**Workflow record: ionisation energy of SnO (Pmn2_1) controlled by number of layers**

The question was which number of layers gave SnO (Pmn2_1) an ionisation energy of 4.89 eV, within 0.03 eV. It was answered with calculations using PBE+D3(BJ) in Quantum ESPRESSO 7.5. The set of settings at which runs could be made was restricted to 1, 2, 3 and 4 layers.

Starting at 1 layer, the calculated value was 5.39 eV. A value that was too high came from the first run, which had used the setting at the end of the range. The search therefore continued with 2 layers on the only side left, and this run gave 5.13 eV. Since the last step had not gone far enough, the next run went on to 3 layers. It gave 4.95 eV. The previous step moved in the right direction without reaching the target, so the search continued at 4 layers, which gave 4.88 eV. This met the tolerance, and no further runs were needed. In total, four runs were made.